### Which of the films with (001) faces has the wanted ionisation energy

We're looking among 12 films with (001) faces for one with an ionisation energy of 4.8 eV, give or take 0.2 eV. Each candidate is calculated with PBE in VASP 6.6.1, one after the other. So before starting, here is the mean nearest-neighbour distance of each candidate, as found in earlier calculations.

```
candidate     crystal structure    film  mean nearest-neighbour distance (Å)
SrO(001)              rock salt   7.8 Å                                2.545
SnTe(001)             rock salt   9.6 Å                                3.101
YSc4N5(001)                I4/m   9.2 Å                                2.217
Na4SnS4(001)            P-42_1c   3.5 Å                                2.586
NaLuO2(001)            I4_1/amd   7.5 Å                                2.199
ZnO(001)              rock salt  10.8 Å                                2.156
PdAs2(001)                 Pa-3   6.1 Å                                2.428
HfGeO4(001)              I4_1/a   7.9 Å                                1.849
NaBiSe2(001)              Fd-3m  15.1 Å                                2.903
YN(001)               rock salt  17.2 Å                                2.395
HfSiO4(001)              I4_1/a   5.3 Å                                1.739
ZnF2(001)                rutile   7.9 Å                                1.971
```

Earlier results for films with (001) faces show that those with a larger mean nearest-neighbour distance mostly have a lower ionisation energy. That gives us a way to choose the next candidate.

For the first run we take Na4SnS4(001) and get 5.6 eV. Since that's too high, we look for a larger mean nearest-neighbour distance. For NaBiSe2(001) the mean nearest-neighbour distance is 2.903 Å, and the result is 4.9 eV. That meets the target: NaBiSe2(001) gives 4.9 eV, after two runs in total.